## Selecting from films with (110) faces by ionisation energy

Sought here is a crystal among 14 films with (110) faces with an ionisation energy of 5.76 eV, within 0.08 eV. Values come from r2SCAN in GPAW 26.7.0, one candidate at a time. From earlier calculations, each candidate has a known band gap:

```
candidate	crystal structure	film	band gap (eV)
AlSb(110)	zinc blende	6.6 Å	0.3
AlN(110)	zinc blende	7.8 Å	2.8
CdSe(110)	zinc blende	10.9 Å	1.6
HfO2(110)	I4_1/amd	7.0 Å	4.0
Ga2GeS(110)	I-42d	11.9 Å	1.2
TiCoSb(110)	half-Heusler	12.5 Å	0.3
SrCaTe2(110)	P4/mmm	9.7 Å	2.3
SiGe(110)	zinc blende	11.7 Å, H-capped	1.2
BAs(110)	zinc blende	15.2 Å	0.5
LiCl(110)	rock salt	5.4 Å	5.3
HgCdTe2(110)	Pmc2_1	11.9 Å	1.1
ZrCoBi(110)	half-Heusler	8.8 Å	0.3
HfSi2C3(110)	Cmc2_1	9.9 Å	1.0
TaC(110)	zinc blende	6.8 Å	0.3
```

The choice is guided by earlier results for films with (110) faces: where the band gap is larger, the ionisation energy is mostly higher too.

First up: LiCl(110), with an ionisation energy of 6.66 eV. That is too high, so a crystal with a smaller band gap is next: HfO2(110), whose band gap is 4.0 eV. It gives 6.16 eV. Linear estimate: a band gap near 3.0 eV. The closest remaining candidate is AlN(110) at 2.8 eV, which yields 5.61 eV. Search closed without a match. Based on the results so far and the rule guiding the search, the wanted crystal should have a band gap between 2.8 eV and 4.0 eV, but no untried candidate falls in that range. The closest result was that of AlN(110), at 5.61 eV.